Crystals of space group I4/m with a given band gap

For 11 crystals of space group I4/m, the question is which one has a band gap of 3.8 eV within 0.1 eV. Runs use PBEsol with GPAW 26.7.0, one crystal at a time.

Known values of mean atomic mass for all candidates:

```
candidate  mean atomic mass (u)
Sr2NbBiO6                    57
CuWPb2S6                     85
Ca2ScSbO6                    34
Zr4HfO10                     47
MnAu4                       169
CuWPb2O6                     76
Fe4Ni                        56
CuWPb2Se6                   114
Ca2TiSnO6                    34
Mg5TeSe4                     57
HfSnPb2O6                    81
```

Among crystals of space group I4/m, a higher mean atomic mass has mostly gone with a smaller band gap in earlier results. The choice of the next candidate relies on this, within crystals of space group I4/m only.

1. HfSnPb2O6 comes first and gives 2.3 eV.
2. The result falls short of the target. Next is Zr4HfO10, whose mean atomic mass is lower at 47 u, and it gives 3.4 eV.
3. The next candidate, Ca2ScSbO6, has a lower mean atomic mass of 34 u and gives 3.8 eV.

This crystal is the one sought, and the search ends after three runs.